Calculations with PBE+D3(BJ) in VASP were run on one candidate at a time to find which of 13 crystals of four elements had a volume per atom of 12.1 Å³, within 0.8 Å³. Values of mean atomic mass, available in advance for all candidates, are listed here.

```
candidate	structure	mean atomic mass (u)
ReWMo2S8	Cm	68.2
Cd2Hg2TeS3	P3m1	106.2
YInTe2Cl2	Pc	88.3
Ga2InSe2S	Cm	74.0
HgPbSeS	P-6m2	129.7
LiInP2O6	C2	28.0
Zn6P3BrCl2	P31m	53.0
ZrTaTeS3	Pm	82.7
Zn2BiSbN4	I-4m2	64.7
VAlSe2O2	P-6m2	44.6
Ti2VSnSe8	P-3m1	74.8
ZnCu2SnO4	P4mm	46.9
BiSbTeSe2	R3m	123.3
```

The choice was guided by earlier results for crystals of four elements: in most of them, a higher mean atomic mass came with a larger volume per atom.

The search began with YInTe2Cl2, whose volume per atom came out as 33.3 Å³. Since the last result exceeded the target, LiInP2O6 was tried next, as its mean atomic mass of 28.0 u was lower. It gave 11.9 Å³. This crystal met the tolerance, and the search ended with it. In total, two runs were made.